We look for a crystal with a lattice parameter a of 6.4912 Å, give or take 0.0600 Å, among 9 crystals of space group C222 that contain tin. Each candidate is calculated in turn with PBE in Quantum ESPRESSO.

We start from the known mean atomic mass of each candidate, listed here.

```
candidate,mean atomic mass (u)
TiSn2O6,42.36
CuPdSn8,111.96
SnC2O6,26.53
AgPdSn8,116.40
NiAuSn8,120.53
AuPdSn8,125.31
Si2SnO6,30.10
Sn2CO6,38.38
Ge2SnO6,40.00
```

In crystals of space group C222 that contain tin, as earlier results show, the lattice parameter a is mostly larger when the mean atomic mass is higher. This served as our guide in the search.

For TiSn2O6, the first candidate, the calculated lattice parameter a is 6.0025 Å.

Too low, so we move to a higher mean atomic mass. The candidate CuPdSn8 has 111.96 u and gives 6.4886 Å.

That matches the target of 6.4912 Å, and the search stops after two runs.